This search asks at which share of Al replaced by Ga the volume per atom of AlN (rock salt) reaches 8.4 Å³, within 0.1 Å³. CHGNet 0.3.0 calculations in the chgnet package answer it. A run is possible at 0, 25, 50, 75 and 100 %, and at no setting in between or beyond.

The search begins at 25 %, which gives 8.8 Å³. Too high, but one run leaves the direction unknown. We therefore run at 75 %, which yields 9.5 Å³. That step points the wrong way, so we try 0 %, on the other side, and obtain 8.4 Å³. The target, 8.4 Å³, is reached within the tolerance, and the search stops.